Searching crystals of four elements for a wanted band gap

Here we have 9 crystals of four elements, and we look for one with a band gap of 0.473 eV, within 0.070 eV. The band gap is calculated for one candidate at a time with HSE12s in VASP. A different method, r2SCAN, was used earlier to relax the crystal structures.

The table below lists the mean atomic mass of each candidate, which we already know.

```
candidate            mean atomic mass (u)
La2AlGaO6 (R-3)                        47
Al4SiSN2 (I-42m)                       25
SrZrPI (R3m)                           84
ZnCu2GeTe4 (I-42m)                     97
Zr10ZnCdPb6 (P-31m)                   130
Ge5SnTeSe5 (P3m1)                      84
ZnIn4P4S (R3m)                         68
GeBi2Te2Se2 (R-3m)                    129
Al4CSN2 (I-42m)                        23
```

Earlier results tell us something useful about crystals of four elements: when the mean atomic mass is higher, the band gap is mostly smaller. This guides which candidate we pick.

The first candidate is GeBi2Te2Se2, which gives 0.000 eV.

That is too low, so next we try a crystal with a lower mean atomic mass: ZnCu2GeTe4, whose mean atomic mass is 97 u. It gives 0.442 eV.

This is the one we were after, with the target of 0.473 eV met, and the search ends after two runs.